We want the biaxial strain in the (0001) plane at which GaAlN2 (P3m1) has a mean nearest-neighbour distance of 1.9346 Å, within 0.0010 Å. The calculations for this are done with PBE in Quantum ESPRESSO. We can only run the calculations at the following settings: -1.5, -0.75, 0, +0.75 and +1.5 %. Values in between are not available.

At 0 %, the first calculation gives 1.9232 Å.

So far the value is too low. Here some physics helps: stretching a crystal usually moves its atoms apart. Following that, we try +1.5 % and get 1.9344 Å. Good, that lies within the tolerance of the target value. The search ends here.